We wish to identify which of 8 crystals with the wurtzite structure comes within 0.1 eV of a band gap of 2.1 eV. Each candidate is calculated separately in GPAW with PBEsol+D3(BJ). These calculations start from crystal structures that had been relaxed with PBEsol. To guide the search we use the mean atomic mass, which is known for each candidate and shown in the following table.

| candidate | mean atomic mass (u) |
|---|---|
| InN | 64.4 |
| BeO | 12.5 |
| MgO | 20.2 |
| AlN | 20.5 |
| ZnS | 48.7 |
| AlAs | 51.0 |
| ZnTe | 96.5 |
| GaN | 41.9 |

Among crystals with the wurtzite structure, a higher mean atomic mass has mostly gone together with a smaller band gap in earlier results. This helps us decide which candidate to try next.

The first candidate is ZnTe, with a calculated band gap of 1.3 eV. We are below the target, so we look for a lower mean atomic mass. The choice falls on InN, with 64.4 u, which gives 0.0 eV. Here the rule of thumb fails: the result for InN is further from the target. The mean atomic mass is a useful guide, but not a complete one. Since the value is too low, the next candidate should have a lower mean atomic mass. We take GaN (41.9 u) and find 2.0 eV. This crystal meets the target within the tolerance, which concludes the search.